**Which biaxial strain in the (0001) plane gives ZrHfN2 (R-3m) the wanted volume per atom**

Using PW91 in SIESTA, I searched for the biaxial strain in the (0001) plane at which ZrHfN2 (R-3m) has a volume per atom of 11.682 Å³, to within 0.020 Å³. The available runs cover -2.25, -1.5, -0.75 and 0 % and nothing in between.

I start at 0 % and get 11.997 Å³. At this point the value was too high, and it is known that stretching a crystal usually gives it more volume. Following that, I tried -0.75 %, which gave 11.895 Å³. A straight line through the last two runs reaches the target at about -2.32 %. The nearest setting available is -2.25 %, which gives 11.687 Å³. This lies close enough to the target of 11.682 Å³, and I stopped after three runs.